We calculate the heat capacity at 300 K of 14 crystals that contain aluminium one after another, with PET-OMAD-S in UPET, until one lands within 0.30 J/(K·mol of atoms) of 15.41 J/(K·mol of atoms). The mean atomic mass of each candidate, known beforehand, appears below.

```
candidate	structure	mean atomic mass (u)
AlCuSe2	I-42d	62.12
AlIn2Sb3	P3m1	103.65
TiAl2B6	R-3m	18.52
AlGaNi2	Heusler	53.52
AlB3P4	P-43m	22.91
Al4Sb3P	P-43m	63.02
Al4Ru3Os	Im-3m	75.17
Al3Pt	Pm-3n	69.01
Al3GaO6	R3	24.67
AlNiCu	P3m1	49.74
BaSr2Al3Ge3H3	R3	51.20
Al3InSb4	P-43m	85.35
LiScAl6	Fm-3m	26.72
Al2SbAs	P-4m2	62.66
```

Earlier results on crystals that contain aluminium guide the selection. Where the mean atomic mass is higher, the heat capacity at 300 K is mostly higher as well.

The first calculation treats BaSr2Al3Ge3H3 and yields 19.40 J/(K·mol of atoms).

That is too high, so the next candidate has a lower mean atomic mass: AlB3P4, at 22.91 u. It gives 17.20 J/(K·mol of atoms).

The result exceeds the target. We move to a lower mean atomic mass and pick TiAl2B6 (18.52 u), which gives 15.53 J/(K·mol of atoms).

This crystal meets the target of 15.41 J/(K·mol of atoms). The search ends after three runs.